I looked for the thickness of a film with (001) faces at which the mean nearest-neighbour distance of BaSi (Cmcm) hits 2.903 Å (tolerance 0.001 Å), using PBE in GPAW. Runs are only available at 6.2, 8.3, 10.4 and 12.5 Å.

I started at 6.2 Å and got 2.882 Å. The value from the first run, at the edge of the available settings, is too low. That leaves one direction only, and 8.3 Å gives 2.887 Å. Not far enough yet. Going further, to 10.4 Å, gives 2.901 Å. That moved the right way but too little. At 12.5 Å I get 2.903 Å. This is within the tolerance, and the search is done.